Calculations with VASP 6.6.1 at the PBE+D3(BJ) level were carried out candidate by candidate to find which of 11 crystals of three elements has a volume per atom of 12.96 Å³ within 0.50 Å³. Each candidate's mean atomic mass, known in advance, is listed below.

```
candidate  structure  mean atomic mass (u)
CdPbTe2        P-6m2                 143.7
In4Se3S         P3m1                  91.0
ReWTe4            Pm                 146.7
MoTeC         Cmc2_1                  78.5
AsPO4           Pnma                  28.3
VMo3S8          Pmm2                  49.6
MoSbBr         P-6m2                  99.2
HgIF           P-4m2                 115.5
Nb2Se3S        P-6m2                  75.8
Fe4Te3S         P4mm                  79.8
ReSeS           Imm2                  99.1
```

Earlier results for crystals of three elements show that those with a higher mean atomic mass mostly have a larger volume per atom. This guides the choice among the candidates.

1. Calculated first, VMo3S8 has a volume per atom of 16.97 Å³.
2. Being too high, this led us to a candidate with a lower mean atomic mass, namely AsPO4 (28.3 u), for which the calculation gives 12.77 Å³.

Since this lies within the tolerance, this crystal is the one that was looked for, and two runs were needed in all.